We want to find the biaxial strain in the (100) plane at which LaVO4 (I4_1/amd) has a minimum direct gap of 3.03 eV, give or take 0.01 eV. To get there we run PBE calculations in GPAW. Keep in mind that runs are possible only at -1, 0, +1 and +2 %, and at no other setting.

We begin at 0 %, which gives 3.00 eV.

The value is below the target, and one point doesn't show us the direction. A second run at +2 % gives 2.94 eV.

The linear estimate from the last two runs is about −1.0 %. We take −1 %, the nearest setting we have, which gives 3.03 eV.

That is within the tolerance, and the search stops after three runs.